**Tuning Nb2W2Mo (Cm) to a wanted density by varying the biaxial strain in the (001) plane**

We want the biaxial strain in the (001) plane at which Nb2W2Mo (Cm) has a density of 12.83 g/cm³, give or take 0.04 g/cm³. The runs below use PBEsol in SIESTA 5.4.2. The choice is limited to -3, -1.5, 0, +1.5 and +3 %, so any answer has to be one of those.

I started at 0 %, which gives 13.23 g/cm³. At this point the result is too high. The physics helps here: stretching a crystal usually lowers its density. So +1.5 % is the sensible next step, and it returns 13.03 g/cm³.

The linear estimate through the last two runs is about +3.0 %. Running the nearest setting, +3 %, gives 12.82 g/cm³. That is within the tolerance, so the search stops here.